This section looks for the pressure that brings the volume per atom of MgAg (CsCl type) to 17.4 Å³ within 0.1 Å³. Each run is a vdW-DF-C09 calculation in SIESTA. The available settings are 0, 2, 4, 6 and 8 GPa. Nothing in between can be computed.

The first run, at 8 GPa, gives 16.3 Å³. A value that is too low has to be corrected, and because pressure lowers the volume per atom, the correction means going to 4 GPa. That run gives 17.0 Å³.

Drawing a straight line through the last two results, the target lies near 1.7 GPa. The nearest available setting, 2 GPa, gives 17.4 Å³. This value is close enough to the target, and we stop after three runs.